Finding a crystal with a set electron affinity among films with (110) faces

Among 15 films with (110) faces, one with an electron affinity of 4.74 eV is sought. The tolerance is 0.09 eV. Candidates are calculated one after another with HSE06+D3(BJ) in VASP. Atomic positions and cells were relaxed beforehand with PBEsol.

The band gap of each candidate is known from earlier calculations. The table lists these values.

```
candidate,crystal structure,film,band gap (eV)
CdGeAs2(110),I-42d,4.2 Å,1.57
LiAsSe2(110),C2/m,5.4 Å,0.66
InSb(110),zinc blende,9.2 Å,1.37
Zn5Se2S3(110),–,"10 Å, Se at the surface",3.25
Zn5S3O2(110),–,"10 Å, O at the surface",2.50
AlSb(110),zinc blende,8.7 Å,1.32
ZnS(110),zinc blende,7.6 Å,3.72
SrTe(110),rock salt,18.7 Å,2.17
SnC(110),zinc blende,"7.1 Å, H-capped",2.96
InAs(110),zinc blende,12.9 Å,1.24
GaCuSe2(110),I-42d,3.9 Å,2.90
LiCl(110),rock salt,3.6 Å,6.46
BAs(110),–,"14 Å, As at the surface",1.03
CuI(110),zinc blende,6.3 Å,2.02
SiC(110),zinc blende,"15.4 Å, H-capped",2.60
```

Within films with (110) faces, the electron affinity is mostly smaller where the band gap is larger. This rule from earlier results directs the search.

The search starts with LiCl(110). The result is 1.52 eV.

This result is too low. A crystal with a smaller band gap is therefore next. This is InAs(110), with a band gap of 1.24 eV. It gives 4.00 eV.

The result is too low. So the search turns to a smaller band gap. The choice is LiAsSe2(110), at 0.66 eV. Its result is 4.76 eV.

This value is close enough to the target. No further crystal is checked.